Which of 12 crystals that contain zirconium has an elastic constant C12 of 90.61 GPa, within 5.00 GPa? To answer this, candidates are calculated one after another using SevenNet-0+D3(BJ) in SevenNet 0.13.0.

The candidates and their mean nearest-neighbour distance, as obtained in earlier calculations, are tabulated below.

| candidate | structure | mean nearest-neighbour distance (Å) |
|---|---|---|
| SrZrI2O2 | P4mm | 2.57 |
| ZrHf2SnS8 | I-42m | 2.52 |
| Zr2N2O | I4/mmm | 2.05 |
| Sc4Zr3O12 | R-3 | 2.07 |
| Zr3Hf2O10 | R-3m | 2.19 |
| ZrHfO4 | I-4m2 | 2.08 |
| Zr2HfTiSe8 | I-42m | 2.61 |
| ZrCuTeO6 | P4_2nm | 1.98 |
| BaZrI2O2 | P4mm | 2.62 |
| ZrCdO3 | R3c | 2.11 |
| ZrSi5N8 | F-43m | 1.86 |
| ZrAl2PbO6 | P4/mmm | 1.99 |

Among crystals that contain zirconium, a larger mean nearest-neighbour distance has mostly gone with a lower elastic constant C12 in earlier results. This trend is used to choose which candidate to try.

First to be calculated is ZrAl2PbO6, with an elastic constant C12 of 169.96 GPa. The result lies above the target. The next choice, Zr3Hf2O10, has a larger mean nearest-neighbour distance of 2.19 Å and gives 157.77 GPa. This is too high, so a crystal with a larger mean nearest-neighbour distance comes next: ZrHf2SnS8, whose mean nearest-neighbour distance is 2.52 Å. It gives 93.65 GPa. This meets the target of 90.61 GPa to within tolerance, and the search among the crystals ends.